The task is to find which of 13 crystals that contain ruthenium has a maximum zone-centre phonon frequency without LO shift of 558.0 cm⁻¹, within 20.0 cm⁻¹. Single-candidate runs with PBEsol in the unnamed code are used.

Known mean atomic mass of the candidates:

```
candidate     structure  mean atomic mass (u)
TiGaRu2          P4/mmm                    80
RuWO4              Cmmm                    58
Ba2TiRuO6         Fm-3m                    52
Ru4Si3C              R3                    63
Cu2Ru         CdI2 type                    76
La2Fe3Ru3Si4       P2/m                    72
RuWO4           P-42_1m                    58
NbRu2PbO6        P4/mmm                    60
TiGaAgRu          I-4m2                    82
PtRu          CsCl type                   148
AgRu               R-3m                   104
Al4Co3Ni2Ru3       P2/m                    59
La4FeRu3Si4       I-42m                    86
```

Earlier results for crystals that contain ruthenium show that those with a higher mean atomic mass mostly have a lower maximum zone-centre phonon frequency without LO shift. This guides the choice of candidates. The first candidate is La2Fe3Ru3Si4. Its maximum zone-centre phonon frequency without LO shift comes out as 449.7 cm⁻¹. This is too low, so a crystal with a lower mean atomic mass is next: NbRu2PbO6, with a mean atomic mass of 60 u. It gives 733.5 cm⁻¹. By a linear estimate, the target corresponds to a mean atomic mass of roughly 67 u. Of those left, Ru4Si3C, at 63 u, is the closest and yields 562.0 cm⁻¹. This is within the tolerance of the target, so this crystal is the one sought.